### Searching crystals of space group I-42d for a chosen Debye temperature

We look for a Debye temperature of 236.35 K, within 4.00 K, among 8 crystals of space group I-42d. Each candidate is calculated separately. The method is LDA, the program CP2K 2026.2.

For each candidate, earlier calculations provide the mean nearest-neighbour distance. The following table collects them.

```
candidate,mean nearest-neighbour distance (Å)
CdSnAs2,2.5986
In2AsP,2.5545
CuInS2,2.3135
CdSnSb2,2.7788
In2BiAs,2.6917
ZnGeSb2,2.5990
CdSiAs2,2.4168
InCuSe2,2.4344
```

Among crystals of space group I-42d, a larger mean nearest-neighbour distance mostly goes with a lower Debye temperature. Earlier results show this. It guides our choice. The first candidate is CdSiAs2. Its Debye temperature comes out as 302.29 K. The result is too high. A crystal with a larger mean nearest-neighbour distance should help. We choose In2BiAs, at 2.6917 Å, and get 189.49 K. A linear estimate through the two most recent results gives a mean nearest-neighbour distance of about 2.5775 Å. Of the candidates still available, CdSnAs2 lies nearest at 2.5986 Å, and its result is 238.50 K. It is within the tolerance, so the search ends with this crystal.